The question is which biaxial strain in the (111) plane gives SrH2 (fluorite) a maximum zone-centre phonon frequency without LO shift of 873.6 cm⁻¹, with a tolerance of 2.0 cm⁻¹. Runs with PBEsol in Quantum ESPRESSO 7.5 settle it. The calculations cover only the settings -2.4, -1.2, 0, +1.2 and +2.4 %.

At 0 %, the starting point, the calculation yields 856.9 cm⁻¹. The value falls short of the target, and one point alone gives no direction. We therefore run at -1.2 % and find 874.9 cm⁻¹. The value falls within the tolerance, which concludes the search.